Which strain along [11-20] under uniaxial stress gives Ga4In2SbAs5 (P3m1) a uniaxial stress of 1.3 GPa, to within 0.1 GPa? Runs with PET-OMat-S in UPET settle the question. You can run the calculation only at -2, -1, +1 and +2 %.

You start at +1 % and obtain 0.6 GPa. So far the result is too low. We know that more stretching needs more tensile stress. This tells us which side to search, and the next run uses +2 %, which gives 1.3 GPa. That meets the target within the tolerance. The search ends here, after two runs.